The task: among 8 single layers, find one with an electron affinity of 4.1 eV, give or take 0.1 eV. Each candidate is calculated separately with PBE+D3(BJ), using GPAW. Before these calculations, the crystal structures had been relaxed with PBEsol.

Here is the band gap of each candidate, taken from earlier calculations.

| candidate | band gap (eV) |
|---|---|
| Na2SnH6O6 | 3.993 |
| SiGeP2 | 1.708 |
| Na2SnH6S6 | 2.817 |
| GaTe | 1.576 |
| Na2SnH6Se6 | 2.031 |
| Si3Ge2SnP6 | 1.549 |
| Bi2Sb4Se9 | 0.598 |
| InSe | 1.699 |

Earlier results for single layers show that those with a larger band gap mostly have a smaller electron affinity. We use this to guide the choice.

Starting with Na2SnH6Se6, we get 3.3 eV.

Since the result is too low, Si3Ge2SnP6 comes next. Its band gap of 1.549 eV is smaller. The calculation gives 4.1 eV.

So this crystal is the one we were looking for.